We sought the share of Ag replaced by Li at which the density of AgBr (rock salt) reaches 4.322 g/cm³, within 0.100 g/cm³, using r2SCAN+D3(BJ) calculations in VASP. Runs can be carried out only at 0, 25, 75 and 100 %, with no intermediate settings.

The first run, at 0 %, gives 6.607 g/cm³. With the first run placed at one end of the range of settings and its result too high, all remaining candidates lie on a single side. Among them, 75 % comes next, and it gives 4.335 g/cm³. With this result inside the tolerance, the search stops, having taken two runs in total.